# Tuning the band gap of Pb4SeS3 (R-3m) by biaxial strain in the (0001) plane

This search looks for the biaxial strain in the (0001) plane at which Pb4SeS3 (R-3m) has a band gap of 0.844 eV, within 0.030 eV. Each run uses PBE0 in VASP. Before these calculations, all structures had been relaxed with PBEsol. Runs are available only at -3, -2, -1 and 0 %.

Starting at 0 %, the calculation gives 1.245 eV. The starting setting was the most extreme one available. Its value exceeded the target. Settings on the far side do not exist, so the search moved the other way. With -1 %, the value is 1.081 eV.

The last two runs, joined by a straight line, point to about -2.4 %. The next run is at -2 %, the nearest setting. It gives 0.865 eV. No further runs are needed. The tolerance is met.

Each run described above appears in the table below. The order is the order of computation.

| strain (%) | band gap (eV) |
|---|---|
| 0 | 1.245 |
| -1 | 1.081 |
| -2 | 0.865 |